The volume per atom of Sb2TeSe2 (R-3m) is to be brought to 30.083 Å³, with a tolerance of 0.020 Å³, by varying the strain along [11-20] under uniaxial stress. All values are obtained from rVV10 calculations in VASP 6.6.1. Only a limited set of settings is available for the calculations, namely -2, -1, 0, +1 and +2 %.

The search is begun at 0 %, where 30.185 Å³ is found.
The next setting is fixed by the observation that stretching a crystal usually gives it more volume. As the present value is too high, the run is made at -1 %. It gives 30.086 Å³.
This value is accepted, as it lies within the tolerance of the target.